The question is at which biaxial strain in the (010) plane the mean nearest-neighbour distance of Ga2AsP (Cm) reaches 2.36 Å, within 0.01 Å. We answer it with LDA calculations in CP2K. The set of possible runs is limited to 0, +1, +2 and +3 %.

So first we try +1 %. That gives 2.38 Å.
The value so far is too high. We know that stretching a crystal usually moves its atoms apart, so the next setting should lie on the side that corrects this. That points to 0 %, which gives 2.36 Å.
Since this is within the tolerance of the target value, there is no need for another run.